Here the question is which of 10 crystals that contain nitrogen reaches a maximum zone-centre phonon frequency without LO shift of 577 cm⁻¹, within 8 cm⁻¹. We answer it by calculating one candidate after another with PET-MAD-S 1.6 in UPET 0.3.1.

Earlier calculations give the mean nearest-neighbour distance of each candidate, as the table below lists.

```
candidate  structure  mean nearest-neighbour distance (Å)
YScInN3         Imm2                                 2.30
LaCuNCl          R3m                                 2.04
InB5N6            Cm                                 1.53
Hf2CN          P-3m1                                 2.29
ZnSnN2           R3m                                 2.04
ScGaN2        P4/mmm                                 2.18
Nb4CN2        I4/mmm                                 2.17
TiNbN2        P4/nmm                                 2.12
HfVN2          P-6m2                                 2.14
Sc3AgN         Pm-3m                                 2.38
```

The choice follows a trend from earlier results for crystals that contain nitrogen: those with a larger mean nearest-neighbour distance mostly have a lower maximum zone-centre phonon frequency without LO shift.

For the first candidate, ZnSnN2, the calculation gives 658 cm⁻¹.

Since the value is too high, the search moves to TiNbN2, whose mean nearest-neighbour distance is larger at 2.12 Å. Its result is 570 cm⁻¹.

With this result, the search has found the crystal it looks for.